Finding the biaxial strain in the (0001) plane that gives TaNbSe3S (P3m1) the wanted density

The task is to determine the biaxial strain in the (0001) plane that brings the density of TaNbSe3S (P3m1) to 7.611 g/cm³ ± 0.030 g/cm³, by calculations with PBE+D3(BJ) in GPAW 26.7.0. Only the settings -1.5, 0, +1.5 and +3 % can be computed.

The first run, at 0 %, gives 7.438 g/cm³. The value so far is too low. Since stretching a crystal usually lowers its density, the next setting is -1.5 %. It gives 7.600 g/cm³. The search ends here, after two runs. The result is within the tolerance.